For Si2N2O (Cmc2_1), the aim is a band gap of 5.283 eV, within 0.020 eV, and the quantity to be varied is the biaxial strain in the (001) plane. The calculations were carried out at the LDA level in VASP. Calculations are, however, available only at -3, -2, -1 and 0 %, so the answer must be drawn from these settings alone.

The calculation at 0 % returns 4.952 eV. -2 % is taken next, because the first run, made at the outermost setting, returned a value that was too low and so left only one direction open. The value at -2 % is 5.296 eV. The target of 5.283 eV is thereby met to within the tolerance, and the search stops here. By interpolation, the setting that gives precisely 5.283 eV is about -1.92 %.